The question was which of 13 antimony-doped crystals had a substitution energy of 2.3 eV, within 0.2 eV. We calculated the substitution energy one candidate at a time, with r2SCAN in the unnamed plane-wave code.

The table shows the distance to the site's neighbours of the candidates, as found in earlier calculations.

```
candidate   crystal structure                             defect  mean distance to neighbours (Å)
GaIn3As4                  R3m         Sb-doped, cell of 32 atoms                            2.706
AlGaBi2                    Cm         Sb-doped, cell of 24 atoms                            2.695
FeCo2Si               Heusler         Sb-doped, cell of 32 atoms                            2.525
SiGe              zinc blende         Sb-doped, cell of 54 atoms                            2.610
OsAs2                    Pnnm         Sb-doped, cell of 24 atoms                            2.586
Rb5CuSe3                P-62m         Sb-doped, cell of 27 atoms                            2.502
WMoSi2Ge2                Cmmm         Sb-doped, cell of 36 atoms                            2.736
Zr2HfTiO8                C222         Sb-doped, cell of 36 atoms                            2.055
TiPtTe2Se2                  –  Sb-doped, sheet, cell of 24 atoms                            2.848
Ti4Si5Ge3                  C2         Sb-doped, cell of 36 atoms                            2.786
SrAgBiSe3              P2_1/m         Sb-doped, cell of 24 atoms                            2.919
Cu3AsS4                Pmn2_1         Sb-doped, cell of 32 atoms                            2.517
GaN                  wurtzite         Sb-doped, cell of 36 atoms                            2.254
```

For antimony-doped crystals, earlier data linked distance to the site's neighbours and substitution energy. A larger distance to the site's neighbours mostly came with a lower substitution energy. That guided which candidate we tried.

1. Sb-doped Ti4Si5Ge3 was calculated first. The substitution energy was 0.7 eV.
2. Below the target. A crystal with a smaller distance to the site's neighbours was needed. We took Sb-doped SiGe (2.610 Å), which gave 1.1 eV.
3. Fitting a straight line to the last two results gave a distance to the site's neighbours of about 2.082 Å. The next run was on Sb-doped Zr2HfTiO8, with 2.055 Å. The value was 7.9 eV.
4. A linear estimate placed the target at a distance to the site's neighbours of about 2.512 Å. Among the remaining crystals, Sb-doped Cu3AsS4 was closest at 2.517 Å. It came out at 1.8 eV.
5. From the last two results, a straight line pointed to a distance to the site's neighbours near 2.479 Å. We took Sb-doped Rb5CuSe3, whose distance to the site's neighbours was 2.502 Å. It gave 2.3 eV.

This was the crystal we were looking for. The search stopped.